Strain along [0001] under uniaxial stress as a handle on the density of MnTe (NiAs type)

I looked for the strain along [0001] under uniaxial stress that brings the density of MnTe (NiAs type) to 6.66 g/cm³, within 0.01 g/cm³, using PBE in GPAW. Only -4.5, -3, -1.5 and 0 % are available as settings for the runs, so intermediate values can't be checked directly.

The first run, at 0 %, gives 6.54 g/cm³. As the value is too low and stretching a crystal usually lowers its density, the search shifts to -3 %. That run gave 6.62 g/cm³. From the last two runs, a linear estimate gives about -4.5 %. The next run is at -4.5 %, the closest setting available, and it gives 6.66 g/cm³. That sits within the tolerance of the target, so no further runs are needed. Total: three runs.